Among 17 crystals of three elements, the search looks for one with a volume per atom of 10.293 Å³ (within 0.700 Å³). Each candidate is calculated separately with GFN1-xTB in tblite. The search uses the mean atomic mass of each candidate, already known and given in this table.

<table>
<tr><th>candidate</th><th>mean atomic mass (u)</th></tr>
<tr><td>Al3In2P5 (Imm2)</td><td>47</td></tr>
<tr><td>Ga5SbAs4 (R3m)</td><td>77</td></tr>
<tr><td>B4AsP3 (Cm)</td><td>26</td></tr>
<tr><td>W3MoS8 (R3m)</td><td>75</td></tr>
<tr><td>B4P3N (R3m)</td><td>19</td></tr>
<tr><td>B4AsN3 (Cm)</td><td>20</td></tr>
<tr><td>Ge7SnC4 (Cm)</td><td>56</td></tr>
<tr><td>WMo4S10 (Cm)</td><td>59</td></tr>
<tr><td>W2MoS6 (Cm)</td><td>73</td></tr>
<tr><td>B6SbN5 (Cm)</td><td>21</td></tr>
<tr><td>Al2GaAs3 (Cmc2_1)</td><td>58</td></tr>
<tr><td>Si4Ge11Sn (Pm)</td><td>64</td></tr>
<tr><td>GaB5P6 (Cm)</td><td>26</td></tr>
<tr><td>SiGe2Sn (P-4m2)</td><td>73</td></tr>
<tr><td>Al5P4N (R3m)</td><td>27</td></tr>
<tr><td>Ga4As3P (P3m1)</td><td>67</td></tr>
<tr><td>Si5PbN8 (F-43m)</td><td>33</td></tr>
</table>

Among crystals of three elements, earlier results suggest that a higher mean atomic mass mostly goes with a larger volume per atom. The search uses this to choose the next candidate.

The search starts with SiGe2Sn, whose volume per atom turns out to be 25.241 Å³.

To bring the result down, the search picks a crystal with a lower mean atomic mass: B4P3N (19 u). It gives 10.487 Å³.

With this result the search is complete. It took two runs in total.